A survey of crystals of space group C2/m for a prescribed longitudinal speed of sound

The aim here is to identify, among 15 crystals of space group C2/m, a crystal whose longitudinal speed of sound equals 2.814 km/s within 0.200 km/s. Candidates are calculated one after another with GFN1-xTB in tblite. The table below lists the volume per atom of each candidate, taken from earlier calculations.

| candidate | volume per atom (Å³) |
|---|---|
| Ti5CN4 | 9.32 |
| Ga4SnO8 | 11.53 |
| CrW7 | 16.49 |
| V3CN2 | 8.43 |
| NbW6 | 16.77 |
| Ti5MoC6 | 9.84 |
| Ti3CN2 | 9.42 |
| Ti5C2N3 | 9.47 |
| SiSn | 27.40 |
| Ti2VCN2 | 8.70 |
| Zr2HfWS8 | 22.79 |
| IrRu3O8 | 10.79 |
| Ru3PbO8 | 11.81 |
| TaW6 | 16.59 |
| TiRu3O8 | 10.18 |

Among crystals of space group C2/m, a larger volume per atom has in earlier results mostly gone together with a lower longitudinal speed of sound. The search draws on this tendency.

1. The first candidate is Ga4SnO8, for which the longitudinal speed of sound comes out as 5.288 km/s.
2. This result is too high, so a crystal with a larger volume per atom is taken next: NbW6, with a volume per atom of 16.77 Å³. It gives 5.355 km/s.
3. For NbW6, the value departs from the target rather than approaching it. This shows that the volume per atom is not all that matters, and further candidates are considered. Since the value exceeds the target, the next candidate should have a larger volume per atom. The choice falls on Zr2HfWS8 (22.79 Å³), which gives 2.896 km/s.

The result matches the target of 2.814 km/s, so this crystal is the one sought.